We look for the biaxial strain in the (110) plane that brings the net spin moment per atom of Sr3Ru2O7 (I4/mmm) to 0.286 μB, allowing a tolerance of 0.005 μB. The calculations use PBEsol in the unnamed code. Since calculations could be done at -2, -1, 0, +1 and +2 % only, the question must be answered among these values.

A first calculation at -2 % yields 0.305 μB. Starting from the end of the range gave a value that was too high. That leaves settings on one side only. With -1 % the result is 0.299 μB. Drawing a straight line through the last two results, we expect the target near +1.2 %. We therefore run at +1 %, the closest available setting, and obtain 0.235 μB. The results at -1 % and +1 % bracket the target. A run at 0 %, between them, yields 0.286 μB. We have thus reached 0.286 μB within the tolerance, and the search finishes here.

The complete sequence of runs is set out in the following table.

\begin{tabular}{lr}
\hline
strain (\%) & net moment per atom (μB) \\
\hline
-2 & 0.305 \\
-1 & 0.299 \\
1 & 0.235 \\
0 & 0.286 \\
\hline
\end{tabular}